# Search over biaxial strain in the (001) plane for a specified volume per atom of InAs (zinc blende)

We require the biaxial strain in the (001) plane that brings the volume per atom of InAs (zinc blende) to 27.5 Å³ (tolerance 0.1 Å³). Runs were made with VASP at the PBEsol level. The settings that can be calculated are -4.5, -3, -1.5 and 0 %. Values in between cannot be run.

We began at 0 %, which gives 28.3 Å³. Because stretching a crystal usually gives it more volume, a value that is too high points towards -1.5 %. That setting is run next and yields 27.9 Å³. On a linear estimate the target lies at roughly -3.0 %, so the next run was at -3 %. It gives 27.5 Å³. That lies within tolerance, and no further runs are needed.